Search over biaxial strain in the (0001) plane for a given in-plane stress in HfSnS4 (P3m1)

At which biaxial strain in the (0001) plane does the in-plane stress of HfSnS4 (P3m1) reach 1.8 GPa, within 0.3 GPa? This is answered with PET-OMat-S+D3(BJ) calculations in UPET. Calculations can be carried out only at the following settings: -2, -1, +1 and +2 %.

The search starts at −2 %, which gives −3.6 GPa. So far the result is too low, and more stretching needs more tensile stress. This points to +1 % as the next setting, which yields 1.7 GPa. The search is complete, since this value is within the tolerance.